This section determines the biaxial strain in the (0001) plane for which MgZnO2 (R-3m) has a band gap of 2.248 eV, with a tolerance of 0.010 eV. The calculations were done with VASP at the PBE level. Permitted settings for the runs: -2, -1, 0, +1 and +2 %.

The search starts at +1 %, with a result of 2.327 eV. Too high. With a single point the direction is undetermined, so +2 % is tried next and gives 2.245 eV. This meets the target of 2.248 eV within the tolerance, and the search stops here.